I want the pressure at which Si3N4 (Fd-3m) has a mean nearest-neighbour distance of 1.7908 Å, to within 0.0006 Å. The runs are PET-MAD-S 1.6 calculations in UPET 0.3.1. My calculations are restricted to 0, 1.5, 3, 4.5 and 6 GPa, so the answer has to come from those runs.

Starting point: 6 GPa, giving 1.7895 Å. Pressure usually brings the atoms closer together. With the current value too low, that points me to 3 GPa, and the run there gives 1.7957 Å. The results at 3 GPa and 6 GPa bracket the target. I try 4.5 GPa, in between, and get 1.7926 Å. Neither 4.5 GPa nor 6 GPa gets within the tolerance of the target, although 1.7908 Å lies between their results and no setting lies between them. I record 6 GPa as closest, at 1.7895 Å. By linear interpolation, 1.7908 Å would be reached at about 5.4 GPa.